# Tuning the density of Zr3TiO8 (P-4m2) through the pressure

Which pressure gives Zr3TiO8 (P-4m2) a density of 5.617 g/cm³? A result within 0.010 g/cm³ counts as a hit. Runs are made with MACE-MPA-0 in MACE 0.3.16. The runs are limited to 0, 2, 4 and 6 GPa.

The first setting tried is 0 GPa. It yields 5.449 g/cm³. Our value is too low. It is known that pressure raises the density. This points to 2 GPa as the next setting. With 2 GPa, the value is 5.519 g/cm³. By a straight line through the last two points, the target lies at about 4.8 GPa. We run at 4 GPa, the nearest setting. This gives 5.583 g/cm³. A linear estimate from the last two runs points to about 5.1 GPa. We take the nearest setting, 6 GPa. The result is 5.643 g/cm³. Here the target of 5.617 g/cm³ lies between two neighbouring settings, 4 GPa and 6 GPa. Neither of their results is within the tolerance. Of the two, 6 GPa comes closest, at 5.643 g/cm³. Interpolating linearly, the target would be met at about 5.1 GPa.

All runs just described are gathered in the table below. Read it from top to bottom to follow the order of the work.

| pressure (GPa) | density (g/cm³) |
|---|---|
| 0 | 5.449 |
| 2 | 5.519 |
| 4 | 5.583 |
| 6 | 5.643 |